## Finding a wanted effective hole mass among crystals that contain sulfur

Among 13 crystals that contain sulfur, I look for one with an effective hole mass of 0.261 mₑ, allowing 0.020 mₑ either way. Each candidate is calculated separately with LDA in GPAW. Before these calculations, I relaxed the crystal structures with HSE06.

For each candidate, the band gap is known from earlier calculations and is given here.

| candidate | structure | band gap (eV) |
|---|---|---|
| AlGaTeS2 | P4_3 | 2.2 |
| Cu2HgSiS4 | I-42m | 0.4 |
| CaAu2SiS4 | I222 | 1.5 |
| BaW2S6 | C2/m | 0.5 |
| Mg5HgSe2S4 | P3m1 | 1.2 |
| Au2SiPbS4 | I222 | 1.5 |
| ScCuS2 | R-3m | 1.1 |
| Sc2TeS2 | Immm | 0.7 |
| SrAu2SiS4 | I222 | 1.2 |
| BeAg2SnS4 | I-4 | 0.9 |
| ZnGa2CdCu2S6 | P1 | 0.3 |
| ZnGaCuS3 | Cm | 0.4 |
| Ba2SrS3 | Immm | 2.0 |

Among crystals that contain sulfur, a larger band gap mostly goes with a larger effective hole mass, as earlier results show. This tells me which candidate to try.

1. I begin the search with ZnGaCuS3 and obtain an effective hole mass of 0.362 mₑ.
2. Since the value is too high, I choose a crystal with a smaller band gap, namely ZnGa2CdCu2S6 at 0.3 eV. Its result is 0.274 mₑ.

This crystal meets the requirement, so no further candidates need to be checked.